For CoNiIrSi6 (I4mm), the biaxial strain in the (001) plane is sought at which the in-plane stress equals 1.936 GPa, within 0.500 GPa. Calculations with PET-MAD-S 1.6, carried out in UPET, provide the answer. The available settings are restricted to -3, -1.5, +1.5 and +3 %, and no intermediate values can be computed.

A first calculation at -1.5 % yields -2.479 GPa. The next run uses +1.5 % and gives 2.246 GPa. This setting was chosen because the value so far was too low, and more stretching needs more tensile stress. It agrees with the target of 1.936 GPa within the tolerance, which concludes the search.